# Which of the crystals that contain germanium reaches a given transverse speed of sound

The question here is which of 11 crystals that contain germanium reaches a transverse speed of sound of 2.60 km/s, within 0.20 km/s. Candidates are calculated one after the other with r2SCAN, using VASP 6.6.1. Below, the candidates are listed with their mean atomic mass, which did not need to be calculated for the search.

```
candidate            mean atomic mass (u)
Si7Ge (P-4m2)                        33.7
NiGe (CsCl type)                     65.7
Ni2AgGe (Heusler)                    74.5
Mg2Ge (P4/nmm)                       40.4
Pt3Ge (Cu3Au type)                  164.5
Ge2SiN4 (spinel)                     32.8
Ca6SiGeN2 (Fm-3m)                    36.9
Ga2GeSe (I-42d)                      72.8
In4GeP2Te (I-42m)                    90.2
Nb4Co4SiGe3 (P-43m)                  71.1
Rh3Ge2Se2 (R-3m)                     87.4
```

Among crystals that contain germanium, earlier results suggest that the transverse speed of sound mostly falls as the mean atomic mass rises. The search uses this to choose the next candidate.

1. The search starts with In4GeP2Te, whose transverse speed of sound turns out to be 2.27 km/s.
2. That is below the target. The next candidate therefore has a lower mean atomic mass: Rh3Ge2Se2, at 87.4 u, which gives 2.61 km/s.

This is the crystal that was looked for, found after two runs.